Task: find the pressure at which the lattice parameter c of Al2Au2C3 (R3m) reaches 28.051 Å within 0.020 Å, using PET-OMat-S calculations in UPET 0.3.1. Only the settings 0, 1.5, 3 and 4.5 GPa are available for runs.

The first run, at 0 GPa, gives 28.199 Å.

Value too high. Since pressure usually shortens the lattice parameters, next: 3 GPa, giving 27.936 Å.

A linear estimate puts the target at about 1.7 GPa, so 1.5 GPa is next and gives 28.063 Å.

This is within the tolerance of the target, so the search ends.